Which of 11 crystals of space group I4/mmm has a maximum zone-centre phonon frequency without LO shift of 253.4 cm⁻¹, within 20.0 cm⁻¹? The maximum zone-centre phonon frequency without LO shift is calculated one candidate at a time with PET-OMat-S in UPET 0.3.1.

The following table gives the volume per atom of every candidate. The values come from earlier calculations.

| candidate | volume per atom (Å³) |
|---|---|
| NiIr2Si6 | 14.846 |
| BaNi2As2 | 20.324 |
| Co2Cu | 11.184 |
| Ti2VCN2 | 9.483 |
| VAg8 | 17.683 |
| Co2RuSi6 | 13.653 |
| ThRu2Sn2 | 21.856 |
| Al2Mo | 15.410 |
| BeCu2S2 | 14.520 |
| Sc2AlN3 | 10.673 |
| NaAg2BN2 | 14.689 |

Earlier results for crystals of space group I4/mmm show that those with a larger volume per atom mostly have a lower maximum zone-centre phonon frequency without LO shift. This guides the choice. NaAg2BN2 is calculated first. The maximum zone-centre phonon frequency without LO shift is 1647.7 cm⁻¹. This is too high. A crystal with a larger volume per atom is next: ThRu2Sn2, with 21.856 Å³. It gives 252.3 cm⁻¹. This crystal is the one that was looked for.